Target: a band gap of 4.077 eV for ZrO2 (P4_2/nmc), within 0.010 eV. Variable: strain along [001] under uniaxial stress. Method: PBEsol in VASP. The calculations can be done at -2.4, -1.2, 0, +1.2 and +2.4 % and at no other setting.

A first calculation at -2.4 % yields 3.707 eV. A value that is too low at an end setting leaves one direction open. The search takes that direction. 0 % gives 3.978 eV. Draw a straight line through the last two results. It meets the target at roughly +0.9 %. Next run: +1.2 %, giving 4.039 eV. From the last two runs, a straight line puts the target at about +1.9 %. At +2.4 % the value is 4.072 eV. The result is close enough to the target 4.077 eV. No further run is needed.